What we want is the strain along [110] under uniaxial stress at which HfSiO4 (I4_1/amd) has a transverse strain of 0.576 %, give or take 0.050 %. To find it, we run PBEsol calculations in VASP. Before guessing, remember that the setting can only be -1.5, -0.75, +0.75 and +1.5 %, because those are the runs we are able to do.

The first run, at +0.75 %, gives -0.273 %. Here is the reasoning. The value is too low, and a crystal that is stretched in one direction usually shrinks across it. Following that, we pick -1.5 % and get 0.554 %. So we are within the tolerance of the target and can stop here.